Finding a crystal with a chosen ionisation energy among films that contain carbon

Calculations with r2SCAN in the unnamed plane-wave code are made for one candidate after another, to find which of 15 films that contain carbon has an ionisation energy of 5.85 eV within 0.10 eV. For each candidate, previous calculations provide the band gap, as shown below.

\begin{tabular}{lrrr}
\hline
candidate & crystal structure & film & band gap (eV) \\
\hline
YCN(010) & C2/m & 5.6 Å & 0.445 \\
CsCN(010) & Amm2 & 8.6 Å & 5.008 \\
SiC(10-10) & wurtzite & 13.3 Å, H-capped & 2.990 \\
Hf2CN4(10-11) & P-3m1 & 5.7 Å & 3.190 \\
MgCN2(11-20) & P6\_3/mmc & 6.5 Å & 3.876 \\
GeSn2C(100) & Pmn2\_1 & 7.8 Å & 0.452 \\
Si5C(100) & I-4m2 & 3.6 Å, H-capped & 1.168 \\
CO2(001) & P4\_12\_12 & 7.1 Å & 6.146 \\
GeC(10-10) & wurtzite & 11.3 Å, H-capped & 2.948 \\
GeSn5C4(11-20) & R3m & 3.7 Å & 0.885 \\
Zr2TaSiC4(11-20) & P3m1 & 6.8 Å & 0.215 \\
ScGa3C3(11-20) & P-6m2 & 6.9 Å & 0.501 \\
K4HfCS6(010) & Imm2 & 17.0 Å & 1.942 \\
KCaCO3F(11-20) & P-6m2 & 5.2 Å & 4.692 \\
Si2GeC(11-20) & P3m1 & 8.5 Å & 0.152 \\
\hline
\end{tabular}

Previous calculations on films that contain carbon show a tendency for the ionisation energy to be higher when the band gap is larger, and this informs the selection.

For the first candidate, GeSn2C(100), the ionisation energy is found to be 4.58 eV.

As the value is below the target, K4HfCS6(010) is tried next, having a larger band gap (1.942 eV). It yields 4.77 eV.

This is too low, so a crystal with a larger band gap is taken next: Hf2CN4(10-11), whose band gap is 3.190 eV. It gives 5.81 eV.

This matches the target of 5.85 eV within the tolerance, so the search is complete.